## Finding the share of Cs replaced by K that gives Cs2PdCl4 (P4/mmm) a chosen band gap

For Cs2PdCl4 (P4/mmm), we searched for the share of Cs replaced by K at which the band gap equals 1.58 eV to within 0.01 eV, using PBEsol as implemented in VASP. Runs could be performed only at 0, 25, 50, 75 and 100 %.

Starting at 25 %, we obtain 1.69 eV. This lies above the target. To learn in which direction the value changes, a second run was made at 0 %, giving 1.75 eV. A straight line through the last two runs reaches the target at about 71 %. The nearest available setting is 75 %, which gives 1.58 eV. This is within the tolerance of the target, and the search ends here.